The aim is to find the biaxial strain in the (10-10) plane at which InN (wurtzite) has a volume per atom of 15.63 Å³, to within 0.03 Å³. Calculations use PBE in GPAW 26.7.0. The choice of setting is limited to -2.25, -1.5, -0.75 and 0 %.

At 0 %, the first run gives 15.97 Å³. So far the value is too high. We know that stretching a crystal usually gives it more volume. The search therefore moves to −0.75 % and obtains 15.83 Å³.

From a straight line through the last two points, the target lies at about −1.82 %. The run at −1.5 % gives 15.69 Å³. We go further in the same direction, to −2.25 %. The result is 15.56 Å³. The results for −2.25 % and −1.5 % lie on either side of 15.63 Å³. The two settings are neighbours, and both results miss the tolerance. −1.5 % is the closest, with 15.69 Å³. A straight line between the results reaches the target at roughly −1.85 %.